**A search among elemental crystals for a chosen Debye temperature**

Among 11 elemental crystals, a crystal with a Debye temperature of 231.71 K, within 10.00 K, was sought. Candidates were calculated one after another with PET-MAD-S 1.6 in UPET.

For each candidate, the volume per atom from earlier calculations is collected in the table below.

```
candidate,volume per atom (Å³)
Pb (hcp),31.31
Te (P4/mmm),32.44
Zr (fcc),23.63
Hf (hcp),22.52
Li (R-3m),21.08
Al (hcp),16.01
Ru (hcp),13.52
Y (fcc),33.29
Pd (fcc),14.89
Si (diamond),20.18
Ti (fcc),17.73
```

Among elemental crystals, earlier results had shown that a larger volume per atom was mostly accompanied by a lower Debye temperature. I used this to choose the next candidate.

Starting with Li, the Debye temperature was found to be 411.22 K.

Since the result was too high, the next candidate was chosen with a larger volume per atom. This was Pb (31.31 Å³), which gave 76.26 K.

This was too low, so a crystal with a smaller volume per atom was tried next: Zr, with a volume per atom of 23.63 Å³. It gave 188.23 K.

Since the result was too low, the next candidate was chosen with a smaller volume per atom. This was Hf (22.52 Å³), which gave 225.63 K.

It was thus the crystal the search had aimed at, and no further candidates were examined.